# Screening of point defects in crystals that contain nitrogen by substitution energy

The task is to find a crystal with a substitution energy of 1.070 eV, within 0.200 eV, among 16 point defects in crystals that contain nitrogen. Calculations run one by one with PET-OMat-S in UPET 0.3.1.

The following table gives the change in volume per atom of each candidate. All values come from earlier calculations.

| candidate | crystal structure | defect | change in volume (%) |
|---|---|---|---|
| Al3Ga3PN5 | P3m1 | Zn-doped, cell of 36 atoms | 0.915 |
| B2AsN | P-4m2 | Te-doped, cell of 32 atoms | 2.614 |
| Ge3N4 | P6_3/m | Bi-doped, cell of 28 atoms | 4.072 |
| NbN | WC type | Sb-doped, cell of 36 atoms | 1.529 |
| ScCu2N2Cl | P-6m2 | Sr-doped, cell of 24 atoms | 4.222 |
| ZrTi3N4 | Pm-3m | V-doped, cell of 32 atoms | -2.339 |
| HfTi2N3 | P-3m1 | V-doped, cell of 24 atoms | -0.571 |
| In4PN3 | P-43m | Ge-doped, cell of 32 atoms | 1.082 |
| TiSiN2 | R-3m | Mn-doped, cell of 28 atoms | -0.162 |
| Ti3CrN4 | P4/mmm | C-doped, cell of 32 atoms | 0.444 |
| HfTiN2 | P4/mmm | Cl-doped, +2% biaxial strain in the (001) plane, cell of 32 atoms | 1.236 |
| YGa3N4 | P-43m | Co-doped, cell of 32 atoms | -3.175 |
| Li2PNO2 | Cmc2_1 | Sn-doped, cell of 36 atoms | 6.139 |
| W3MoN4 | Cm | B-doped, cell of 24 atoms | 0.724 |
| Al2Ga2PN3 | P3m1 | Se-doped, cell of 32 atoms | 1.341 |
| GaInN2 | I-42d | Pb-doped, cell of 32 atoms | 3.183 |

Earlier results for point defects in crystals that contain nitrogen show a trend. Those with a larger change in volume per atom mostly have a higher substitution energy. This guides the choice of the next candidate.

The search starts with C-doped Ti3CrN4, which gives 1.645 eV.

Too high. So the next pick has a smaller change in volume per atom. Mn-doped TiSiN2, with -0.162 %, gives 2.091 eV.

The result for Mn-doped TiSiN2 moved away from the target, against the rule of thumb. The change in volume per atom is not all that counts. The search goes on. To lower the result, we pick V-doped ZrTi3N4, whose change in volume per atom is smaller at -2.339 %. The calculation gives 1.105 eV.

This is the crystal the search was for. The search ends.